Which of 11 crystals of space group P2 has a band gap of 5.04 eV, within 0.20 eV? We calculated the band gap one candidate at a time with r2SCAN in VASP. The crystal structures had been relaxed beforehand with PBEsol.

The candidates and their known mean atomic mass are as follows.

```
candidate   mean atomic mass (u)
ZnHgSe2                   105.98
HfTi2VO8                   37.76
AuPdSn6Bi2                143.36
InAgW2O8                   59.86
ZrHfTi2O8                  41.12
LuScTa2O8                  59.15
ZnHgS2                     82.52
SnCO4                      32.45
ZrHfNbMoO8                 48.88
NiPdTe2Se2                 96.38
SiGeCO6                    23.19
```

For crystals of space group P2, earlier results show a smaller band gap mostly where the mean atomic mass is higher, so this trend guides the search. We started with InAgW2O8, which gives 1.55 eV. The value is below the target, and the next candidate therefore has a lower mean atomic mass. For SiGeCO6, with 23.19 u, the result is 5.08 eV. This is within the tolerance, so the crystal sought has been found after two runs.